Which of 13 crystals that contain tungsten has a formation energy of -0.69 eV/atom, to within 0.03 eV/atom? Candidates are calculated one after another with PET-OMat-S in UPET. For each candidate, the mean nearest-neighbour distance is available from earlier work and appears in the table below.

| candidate | structure | mean nearest-neighbour distance (Å) |
|---|---|---|
| TaW2Mo2C5 | P3m1 | 2.200 |
| CrWMo2N4 | P-3m1 | 2.140 |
| AlGaW6 | Pm-3 | 2.567 |
| ZrTi2WSi4 | Pm | 2.510 |
| W3MoSi7Ge | Amm2 | 2.613 |
| RuW | R-3m | 2.772 |
| VW2Si6 | Immm | 2.585 |
| VWCN | I-4m2 | 2.102 |
| WMoSi2Ge2 | I4_1md | 2.644 |
| AlWN2 | P-3m1 | 2.069 |
| CrAl8W | C2/m | 2.656 |
| TiW2CN2 | Amm2 | 2.169 |
| TiWSi2Ge2 | Amm2 | 2.670 |

Earlier results for crystals that contain tungsten show that those with a larger mean nearest-neighbour distance mostly have a higher formation energy. This trend guides the choice of the next candidate.

The search begins with CrAl8W, for which the calculated formation energy is -0.11 eV/atom. Too high, so AlWN2 is tried next, with a smaller mean nearest-neighbour distance of 2.069 Å. Its result is -0.68 eV/atom. This is close enough to the target of -0.69 eV/atom, and the search concludes with this crystal after two runs.